### Selecting from crystals of space group I-4 that contain sulfur by band gap

We searched 14 crystals of space group I-4 that contain sulfur for one with a band gap of 3.06 eV, within 0.10 eV. Each candidate was calculated in turn with r2SCAN in the unnamed plane-wave code.

Below, the candidates are listed with their known mean atomic mass.

| candidate | mean atomic mass (u) |
|---|---|
| Na2GaInS4 | 44.8 |
| MoSnS4 | 57.1 |
| HfSnS4 | 70.9 |
| InAg2BS4 | 58.7 |
| TiZnCuAgS4 | 51.6 |
| AlAg2BS4 | 47.7 |
| ZnCuAgGeS4 | 54.7 |
| TiSnS4 | 49.1 |
| GaCuHg2S4 | 82.8 |
| CuAg2PS4 | 54.8 |
| Li2BeSnS4 | 33.7 |
| CuAu2PS4 | 77.1 |
| GaAg2BS4 | 53.1 |
| CdCu2SiS4 | 49.5 |

Earlier results for crystals of space group I-4 that contain sulfur show that those with a higher mean atomic mass mostly have a smaller band gap. We used this to guide the choice.

1. We began with HfSnS4, which gives 1.90 eV.
2. The value is too low. The next candidate, ZnCuAgGeS4, has a lower mean atomic mass of 54.7 u and gives 0.73 eV.
3. The result for ZnCuAgGeS4 runs against the expected trend. So the mean atomic mass does not fully determine the outcome. To raise the result, we chose Na2GaInS4, whose mean atomic mass is lower (44.8 u). This gives 2.84 eV.
4. To raise the result, we chose Li2BeSnS4, whose mean atomic mass is lower (33.7 u). This gives 3.04 eV.

The result is within the tolerance, so the search ends with this crystal after four runs.